This search determined the biaxial strain in the (001) plane at which the volume per atom of Ti2SnPb3O9 (Pm) equalled 13.49 Å³ within 0.02 Å³, using LAK in VASP. Calculations could be carried out only at 0, +0.75, +1.5 and +2.25 %.

A first calculation at +2.25 % yielded 13.93 Å³.

The value so far was too high. Since stretching a crystal usually gives it more volume, the next run used +0.75 %, which gave 13.65 Å³.

A straight line through the last two runs reached the target at about -0.11 %. The nearest available setting, 0 %, gave 13.48 Å³.

The target of 13.49 Å³ was thereby met within the tolerance, and the search ended after three runs.